Here, 14 crystals that contain titanium are candidates. One of them should have an electronic permittivity of 6.678, within 0.100. The candidates are calculated one by one with PBEsol, using VASP.

For each candidate, band gap has already been calculated. The results are given in the table.

| candidate | structure | band gap (eV) |
|---|---|---|
| TiSiPb2O6 | Fm-3m | 1.70 |
| Ca2TiSnO6 | P4mm | 2.05 |
| Ba2SrZrTi2O9 | P-3m1 | 2.13 |
| Mg2TiO4 | spinel | 4.50 |
| BaCaTiO4 | I4mm | 1.77 |
| TiO2 | P6_222 | 3.39 |
| Mg2TiSnO6 | R3 | 3.13 |
| ZrHfTiSiO8 | P2 | 2.67 |
| Y4Hf3TiO14 | R-3m | 2.93 |
| ZrHf2TiO8 | P-42m | 3.42 |
| TiSnO4 | P6_3mc | 3.89 |
| SrTi2PbO6 | Pmm2 | 2.05 |
| BaTi2SnO6 | Imm2 | 1.42 |
| CsTiTlBr6 | P3m1 | 1.49 |

The choice is guided by earlier results for crystals that contain titanium. In these, a larger band gap mostly went with a lower electronic permittivity. A first calculation is made for ZrHfTiSiO8. It gives 4.758. The result is too low. A smaller band gap is therefore sought. BaTi2SnO6 is chosen (1.42 eV), and it gives 6.699. This crystal meets the requirement. The search is finished after two runs.